This study searches among 11 crystals of space group P3m1 that contain nitrogen for one with a mean nearest-neighbour distance of 1.99 Å, to within 0.01 Å, calculating candidates one by one with PBEsol in GPAW 26.7.0. The mean atomic mass is already known for each candidate and is listed in the following table.

| candidate | mean atomic mass (u) |
|---|---|
| ZrTiTaN3 | 60.3 |
| RuWCN | 77.7 |
| In6As5N | 89.8 |
| TiAlN2 | 25.7 |
| ZrHfN2 | 74.4 |
| Al3AsN2 | 30.6 |
| ZrTiRuN3 | 47.0 |
| TaMoN2 | 76.2 |
| Al6AsN5 | 25.6 |
| YScN2 | 40.5 |
| ZrNb2MoN4 | 53.6 |

Earlier results for crystals of space group P3m1 that contain nitrogen show that those with a higher mean atomic mass mostly have a larger mean nearest-neighbour distance. This trend guides the choice of the next candidate.

The first calculation, for Al6AsN5, yields a mean nearest-neighbour distance of 1.94 Å. The result lies below the target, so the next choice is Al3AsN2, with a higher mean atomic mass of 30.6 u. This gives 1.99 Å. That value is close enough to the target of 1.99 Å, so this crystal is the one sought.